Using PBE in CP2K, we look for the biaxial strain in the (001) plane that brings the density of NiGe (Pnma) to 8.03 g/cm³, within 0.01 g/cm³. What we have to work with is a fixed set of settings, namely -3.6, -2.4, -1.2 and 0 %.

Beginning at 0 %, the result is 7.84 g/cm³. The value so far is too low, and since stretching a crystal usually lowers its density, the next setting to try is -1.2 %, which gives 7.91 g/cm³. Following a straight line through the last two results lands us near -3.3 %. Running at the closest setting, -3.6 %, we get 8.03 g/cm³. That is within the tolerance of the target, so the search stops here.